At which biaxial strain in the (0001) plane would the density of Si3Ge (P3m1) come to 3.328 g/cm³, within 0.008 g/cm³? This was determined by PBEsol calculations in Quantum ESPRESSO 7.5. Only the settings -3, -2, -1 and 0 % were available for the runs.

At 0 %, the first run gave 3.163 g/cm³. The run left the value too low. As stretching a crystal usually lowers its density, the setting was moved to -1 %, and the result was 3.216 g/cm³. The last two runs, joined by a straight line, pointed to about -3.1 %. At -3 %, the closest available setting, the result was 3.325 g/cm³. This value was accepted as within the tolerance, which ended the search.